**Finding the biaxial strain in the (0001) plane at which Sc2GaIn2N5 (R3m) reaches a target strain normal to the plane**

Target: a strain normal to the plane of −0.25 % for Sc2GaIn2N5 (R3m), with a tolerance of 0.05 %. We vary the biaxial strain in the (0001) plane and calculate each case with PBEsol in Quantum ESPRESSO 7.5. Only -1, -0.5, +0.5 and +1 % are possible settings for a run here.

We start at −1 % and get 0.51 %.

We are too high at the moment. We know that a crystal that is stretched in a plane usually gets thinner across it. That points to +0.5 %, which gives −0.25 %. That is within the tolerance, so the search stops here.